# Finding the strain along [111] under uniaxial stress that gives MnGa4 (Im-3m) the volume per atom we want

Our task is to find the strain along [111] under uniaxial stress at which MnGa4 (Im-3m) has a volume per atom of 17.411 Å³, within 0.030 Å³. We shall do this by running PBE calculations in GPAW. You cannot pick any setting you like, though. A run can be carried out at -3, -1.5, 0, +1.5 and +3 % only.

We begin at 0 %, which gives 17.711 Å³. With the value currently too high, we can use the fact that stretching a crystal usually gives it more volume. This points us to -3 %, which gives 17.399 Å³. That is close enough. The answer is -3 %, giving 17.399 Å³, found in two runs.